Density of SiSnS4 (P-4m2) as a function of share of Sn replaced by Ti

This entry tracks a search over share of Sn replaced by Ti for SiSnS4 (P-4m2). The target is a density of 2.5 g/cm³ within 0.1 g/cm³, and each run uses PET-MAD-S 1.6+D3(BJ) in UPET. Available settings for the runs: 0, 25, 50, 75 and 100 %, and no others.

Run 1, at 0 %, comes out at 3.3 g/cm³. With the starting run at the edge of the range and its value too high, all remaining candidates lie on one side. Result for 50 %: 2.9 g/cm³. A straight line through the last two runs reaches the target near 100 %. The nearest available setting is 100 %, which gives 2.5 g/cm³. This meets the tolerance. Search finished.